# Searching among crystals that contain lead for a given maximum zone-centre phonon frequency without LO shift

Calculations with SevenNet-0, carried out in SevenNet 0.13.0 for one candidate after another, are used to find which of 11 crystals that contain lead has a maximum zone-centre phonon frequency without LO shift of 1071.07 cm⁻¹ within 30.00 cm⁻¹. The following table gives the mean atomic mass, known already, for all candidates.

```
candidate,mean atomic mass (u)
LiPbBO4 (I-4),41.3
Mn6GaPbC2 (P4/mmm),63.1
Zn2PbSeS2 (P3m1),80.2
CdSi2PbO7 (C2),44.3
Pb7Se3S4 (R-3m),129.7
Sc4AgPb (P-6m2),82.5
MgPbB4C4 (P2/m),32.3
NaPb2S6I (Fm-3m),75.7
SnPb6Se7 (R-3),136.8
LaAl2Pb2 (P-3m1),121.5
ScPb2BiO6 (Fm-3m),76.4
```

Within crystals that contain lead, earlier results show the maximum zone-centre phonon frequency without LO shift mostly falling as the mean atomic mass rises, so that a higher mean atomic mass points to a lower maximum zone-centre phonon frequency without LO shift. This guides the selection.

A first calculation, for LaAl2Pb2, yields a maximum zone-centre phonon frequency without LO shift of 223.23 cm⁻¹. Since the value falls short of the target, the search moves to MgPbB4C4, whose mean atomic mass of 32.3 u is lower. Its result is 1089.88 cm⁻¹. This crystal is the one sought, and the search ends after two runs.